## The shear strain between [0001] and [11-20] at which V2Ir3Ru3 (R-3m) reaches a given mean nearest-neighbour distance

At which shear strain between [0001] and [11-20] does the mean nearest-neighbour distance of V2Ir3Ru3 (R-3m) reach 2.66 Å, within 0.01 Å? Calculations with r2SCAN in the unnamed code answer this. Only a discrete set of settings can be examined here, namely 0, +1.8, +3.6 and +5.4 %.

Starting at 0 %, we find 2.68 Å.
The first run used a setting at one end of the available range, and its value came out too high. Only the settings on one side of it therefore remain, and the next is +3.6 %, which gives 2.64 Å.
By a linear estimate from the two latest runs the target lies at about +1.8 %, so the next run is made at +1.8 %, the nearest setting available. It gives 2.66 Å.
That is within the tolerance, and the search stops here.